We look among 10 crystals of space group I4/mmm that contain oxygen for one with a band gap of 1.32 eV, within 0.10 eV. The candidates are calculated one after the other with LDA, using FLEUR. The calculations use structures that had previously been relaxed with r2SCAN.

For each candidate we already know the mean atomic mass, as listed below.

| candidate | mean atomic mass (u) |
|---|---|
| Ba2SnO4 | 65.34 |
| Ca2SiO4 | 24.61 |
| Bi2SeO2 | 105.79 |
| CaO2 | 24.03 |
| BaCu2O2 | 59.28 |
| Ba3In2O6 | 67.06 |
| Ba2PbO4 | 77.98 |
| Ba2SiO4 | 52.39 |
| Ca4Bi2O | 84.90 |
| Ba2GeO4 | 58.76 |

Since earlier results for crystals of space group I4/mmm that contain oxygen show the band gap mostly to be smaller when the mean atomic mass is higher, the candidates are chosen with this in mind. Starting with Ba2SnO4, we obtain a band gap of 2.66 eV. Since the value exceeds the target, the next candidate should have a higher mean atomic mass. This is Ca4Bi2O, at 84.90 u, which yields 0.77 eV. The last two results, taken on a straight line, point to a mean atomic mass of about 79.21 u. We therefore take Ba2PbO4, whose mean atomic mass of 77.98 u is nearest, and obtain 1.36 eV. This crystal meets the requirement, and the search is complete.